Among 10 crystals that contain aluminium, we look for one with a band gap of 2.296 eV, within 0.100 eV. We calculate candidates one by one with HSE06@PBE in GPAW. PBEsol supplies the relaxed structures on which these calculations rest.

For each candidate, the table gives the known mean atomic mass.

```
candidate     structure  mean atomic mass (u)
AlInSe3             R3c                 75.74
CsRbAl2BrCl5       Imm2                 52.95
Al2SbAs            C222                 62.66
Al2Ga3As5          Imm2                 63.77
BaHfAl2O6           R32                 46.58
Al4Ga4SbP7           Pm                 45.34
Al3Ga2BN6          P31m                 26.27
AlGaInB5N8           Pm                 23.60
Al2SiSnO6            R3                 29.68
Al3GaS6              Cm                 34.30
```

The choice follows a trend seen in earlier results for crystals that contain aluminium. Those with a higher mean atomic mass mostly have a smaller band gap.

For BaHfAl2O6, our first candidate, the band gap is 5.037 eV.

Since the value lies above the target, we move to a higher mean atomic mass and take AlInSe3, at 75.74 u. It yields 0.992 eV.

Joining the last two results with a straight line, we expect the target near a mean atomic mass of 66.34 u. The nearest candidate left is Al2Ga3As5, with 63.77 u. It yields 1.759 eV.

The last two results, on a straight line, place the target at a mean atomic mass near 55.39 u. CsRbAl2BrCl5 lies closest with 52.95 u and gives 2.312 eV.

This is the crystal we are looking for, so the search stops here.